The aim is to find the number of layers at which HfS2 (CdI2 type) has an ionisation energy of 6.264 eV, within 0.004 eV. Method: vdW-DF-cx in SIESTA. Structures had been relaxed with PBE+D3(BJ) before these calculations. The search is limited to 1, 2, 3 and 5 layers, as runs at other settings are not possible.

The first run, at 5 layers, gives 6.188 eV.

Starting at the extreme setting left a value that is too low. Every remaining setting lies on one side. The next run uses 2 layers and gives 6.262 eV. This is within the tolerance of the target, so the search ends.